This search examines 12 films that contain indium for an ionisation energy of 5.1 eV, with a tolerance of 0.1 eV. Each candidate is calculated individually with r2SCAN+rVV10, using the unnamed plane-wave code.

The band gap of each candidate is known from earlier calculations and is listed below.

```json
[
  {"candidate": "InHO2(100)", "crystal structure": "Pmn2_1", "film": "6.7 Å", "band gap (eV)": 2.2},
  {"candidate": "LiInSe2(010)", "crystal structure": "Pna2_1", "film": "8.6 Å", "band gap (eV)": 2.3},
  {"candidate": "YSc2In2N5(010)", "crystal structure": "Imm2", "film": "9.2 Å", "band gap (eV)": 1.4},
  {"candidate": "InCuO2(11-20)", "crystal structure": "P6_3/mmc", "film": "8.4 Å", "band gap (eV)": 0.5},
  {"candidate": "ScInN2(110)", "crystal structure": "P4/mmm", "film": "11.4 Å", "band gap (eV)": 0.4},
  {"candidate": "GaInAs2(11-20)", "crystal structure": "P3m1", "film": "10.4 Å", "band gap (eV)": 1.3},
  {"candidate": "ScIn2Cu3O6(010)", "crystal structure": "C2/m", "film": "14.8 Å", "band gap (eV)": 0.8},
  {"candidate": "In6SbAs2P3(10-10)", "crystal structure": "P31m", "film": "12.8 Å", "band gap (eV)": 1.2},
  {"candidate": "AlGaIn3P5(010)", "crystal structure": "Cm", "film": "6.0 Å", "band gap (eV)": 0.9},
  {"candidate": "ScAl2InO6(010)", "crystal structure": "P2_1/c", "film": "5.1 Å", "band gap (eV)": 2.8},
  {"candidate": "YScIn2N4(11-20)", "crystal structure": "–", "film": "7 Å, Y at the surface", "band gap (eV)": 1.5},
  {"candidate": "In3SbAsP(100)", "crystal structure": "Imm2", "film": "8.7 Å", "band gap (eV)": 0.9}
]
```

The choice of candidates is guided by earlier results for films that contain indium, in which a larger band gap mostly accompanies a higher ionisation energy.

The first candidate is In3SbAsP(100), with a calculated ionisation energy of 4.9 eV.

The value is below the target. A larger band gap is therefore sought, and In6SbAs2P3(10-10) (1.2 eV) is calculated next, giving 5.2 eV.

This crystal therefore meets the target of 5.1 eV, and the search concludes after two runs.